The search covers 9 films that contain silicon. Goal: an ionisation energy of 6.344 eV, within 0.090 eV. Each candidate is run separately with r2SCAN+D3(BJ) in the unnamed code.

Known from earlier calculations, the band gap values of the candidates are as follows.

| candidate | crystal structure | film | band gap (eV) |
|---|---|---|---|
| Si6As2N4O3(010) | – | 8 Å, As at the surface | 1.31 |
| Ga2SiGeO7(010) | Cm | 12.2 Å | 2.96 |
| Si5S2O8(10-10) | – | 7 Å, S at the surface | 1.82 |
| Si2N2O(010) | – | 8 Å, N at the surface | 3.58 |
| Si6P2N4O3(010) | – | 8 Å, P at the surface | 1.94 |
| SiGeO4(010) | Cmmm | 9.2 Å | 2.85 |
| SiGeSnN4(010) | P2_1/m | 7.8 Å | 0.48 |
| SiO2(100) | rutile | 8.4 Å | 5.66 |
| Zn2SiO4(010) | Pbam | 9.4 Å | 2.64 |

For films that contain silicon, a larger band gap has mostly come with a higher ionisation energy in earlier results, and the choice uses this.

First up: SiGeO4(010). Result: 7.859 eV. Too high. A crystal with a smaller band gap comes next: Si6As2N4O3(010), at 1.31 eV. It gives 5.201 eV. A straight line through the last two results puts the target at a band gap of about 1.97 eV. Closest among those left is Si6P2N4O3(010) (1.94 eV), which gives 5.686 eV. Joining the last two results by a straight line points to a band gap of roughly 2.79 eV. Zn2SiO4(010) lies nearest with 2.64 eV and yields 5.768 eV. No match was found. Given the rule that guided the search and the values found so far, the band gap of the wanted crystal should fall between 2.64 eV and 2.85 eV. Every untried candidate lies outside that range. The nearest value came from Zn2SiO4(010), at 5.768 eV.